## Matching a wanted electron affinity within a set of sheets that contain tin

The task is to find, among 13 sheets that contain tin, a crystal with an electron affinity of 3.1 eV, within 0.1 eV. We calculate the electron affinity for one candidate after another, with HSE06@PBE in GPAW. All structures had first been relaxed with r2SCAN+rVV10, and the calculations were then done on those structures.

For reference, we list the band gap of each candidate. These values come from earlier calculations.

| candidate | form | band gap (eV) |
|---|---|---|
| MgSnP2S6 | 2 layers | 2.44 |
| SnBiSbTe4 | 2 layers | 0.72 |
| GeSnSeS | 2 layers | 1.31 |
| Sn2TeSe | 2 layers | 1.23 |
| SnPS3 | single layer | 2.34 |
| SnPbO2 | 2 layers | 1.97 |
| SnPHO3 | 2 layers | 4.61 |
| GeSnS3 | 2 layers | 2.38 |
| GeSnSb4Te8 | 2 layers | 0.68 |
| GeSnBi4Te8 | 2 layers | 0.95 |
| SnSe | single layer | 1.55 |
| HfSnO3 | single layer | 4.67 |
| NbSn2BiO6 | single layer | 3.93 |

In earlier results for sheets that contain tin, crystals whose band gap is larger mostly have an electron affinity that is smaller. This gives us a reasonable order in which to try the candidates.

For SnPbO2, the first crystal we calculate, the electron affinity is 2.7 eV.

The result is below the target. We therefore choose a candidate with a smaller band gap, namely GeSnSeS at 1.31 eV, and obtain 3.7 eV.

A linear estimate gives a band gap of about 1.71 eV. Among the remaining candidates, SnSe comes closest at 1.55 eV. It gives 3.1 eV.

This is close enough to the target, so we have found the crystal in question.